This search looks for the biaxial strain in the (0001) plane that brings the volume per atom of Cu3Au3Sn5Bi (P3m1) to 21.738 Å³. A deviation of up to 0.030 Å³ is accepted. All runs use r2SCAN in VASP 6.6.1. The set of possible settings was limited to 0, +0.8, +1.6 and +2.4 %.

Run one is at 0 %, with a result of 21.274 Å³. The value obtained so far is too low. Since stretching a crystal usually gives it more volume, the search moves to +1.6 %. This run gives 21.726 Å³. This value meets the target of 21.738 Å³ within the tolerance. The search is complete.